## Screening crystals that contain aluminium by formation energy

This part looks for a crystal among 11 crystals that contain aluminium whose formation energy is −0.360 eV/atom, with a tolerance of 0.020 eV/atom. Candidates are calculated one after the other with PBEsol, using ABINIT. For every candidate, the mean atomic mass is already available, as shown below.

| candidate | mean atomic mass (u) |
|---|---|
| AlMo (Cmme) | 61.5 |
| AlPd7 (Fm-3m) | 96.5 |
| GaAlAs2 (Pmc2_1) | 61.6 |
| Al2GaBN4 (P3m1) | 23.8 |
| Al2In2PN3 (Pm) | 44.6 |
| AlAs (zinc blende) | 51.0 |
| VAl3 (I4/mmm) | 33.0 |
| Al2Ga2InP5 (Imm2) | 46.3 |
| AlGaInN3 (P2_1) | 42.3 |
| NbAlWC (P6_3mc) | 78.9 |
| Al3AsP2 (Cm) | 36.3 |

Earlier results for crystals that contain aluminium show that those with a higher mean atomic mass mostly also have a higher formation energy. This was used to guide the choice of candidates.

For the first candidate, NbAlWC, the calculated formation energy is −0.333 eV/atom. Since the result is above the target, a crystal with a lower mean atomic mass is chosen next. This is GaAlAs2, whose mean atomic mass is 61.6 u, and it gives −0.364 eV/atom. Since this lies within the tolerance, this crystal is the one being searched for.